# Finding a crystal with a target band gap among crystals of space group Pmn2_1

This search goes through 10 crystals of space group Pmn2_1 to find one whose band gap is 1.2 eV, within 0.1 eV. Candidates are run one at a time with LDA in VASP.

For each candidate, the mean nearest-neighbour distance is already available from earlier calculations. The values are as follows.

| candidate | mean nearest-neighbour distance (Å) |
|---|---|
| InAlN2 | 1.935 |
| GaAlN2 | 1.896 |
| IrBiS | 2.464 |
| Ni4SiGe3 | 2.290 |
| Pd2SiGe | 2.448 |
| IrAsS | 2.348 |
| IrPS | 2.234 |
| CoNiSiGe | 2.263 |
| IrSbS | 2.440 |
| GePbO4 | 1.954 |

Earlier results for crystals of space group Pmn2_1 show that those with a larger mean nearest-neighbour distance mostly have a smaller band gap. This guides which candidate to try next.

For the first candidate, Pd2SiGe, the calculation gives 0.0 eV. Too low, so we choose a smaller mean nearest-neighbour distance. The next candidate is IrPS (2.234 Å), which gives 1.1 eV. This is the crystal the search was looking for.